Which of 10 crystals of space group P4/mbm has an elastic constant C44 of 39 GPa, to within 3 GPa? Calculations with PET-OMAD-S in UPET 0.3.1, one candidate at a time, answer this.

The mean nearest-neighbour distance of each candidate is already known from earlier calculations and is listed below.

| candidate | mean nearest-neighbour distance (Å) |
|---|---|
| ReWO6 | 1.8807 |
| ScB2C2 | 1.7069 |
| Li2Cd5 | 2.9125 |
| YB2C2 | 1.7470 |
| Li2Ga5 | 2.6834 |
| Li2Ge5 | 2.7175 |
| Zr2TaGe2 | 2.6371 |
| LaB2C2 | 1.7906 |
| Ta3B2 | 2.2313 |
| CrWO6 | 1.8364 |

Earlier results for crystals of space group P4/mbm show that those with a larger mean nearest-neighbour distance mostly have a lower elastic constant C44, which guides the choice.

1. The search begins with ScB2C2, giving 64 GPa.
2. Since the value is too high, a crystal with a larger mean nearest-neighbour distance comes next. That is CrWO6, at 1.8364 Å, and it yields 42 GPa.

This is the crystal in question, found after two runs.